This entry searches 11 crystals that contain indium for a net spin moment per atom of 1.26 μB within 0.04 μB, calculating one candidate at a time by PBE in FLEUR MaX-R8.1.

The following table collects the densities of states near the Fermi level of the candidates, taken from earlier calculations.

```
candidate          DOS within 0.2 eV of the Fermi level (states/eV per atom)
Ca2NdIn (Heusler)                                                       4.77
InCoO3 (P6_3/mmc)                                                       0.58
Pr3InC (Pm-3m)                                                          5.62
InCoAgPd (P3m1)                                                         0.86
CrAlInCu (P4mm)                                                         0.46
Sm3InN (Pm-3m)                                                          4.02
MnInNi2 (Heusler)                                                       0.70
MnAlInCu (P4mm)                                                         0.43
Ba2NdIn (Heusler)                                                       5.18
AlInCoCu (P4mm)                                                         0.33
InCo2Sb (P-6m2)                                                         0.79
```

For crystals that contain indium, earlier results show that a larger net spin moment per atom mostly comes with a higher density of states near the Fermi level. This guides my choice among the candidates.

1. The first candidate is AlInCoCu, and its net spin moment per atom comes out as 0.14 μB.
2. Since the result lies below the target, I choose a candidate with a higher density of states near the Fermi level. It is Ca2NdIn (4.77 states/eV per atom), and the result is 1.18 μB.
3. The linear estimate through the last two points is a density of states near the Fermi level of 5.11 states/eV per atom. The nearest candidate still open is Ba2NdIn, with 5.18 states/eV per atom. The result is 1.10 μB.
4. Contrary to the rule of thumb, Ba2NdIn lands further from the target. The density of states near the Fermi level evidently does not decide everything, and the search goes on. To bring the value up I take Pr3InC, whose density of states near the Fermi level of 5.62 states/eV per atom is higher. It yields 1.26 μB.

This crystal meets the target of 1.26 μB, so the search ends here.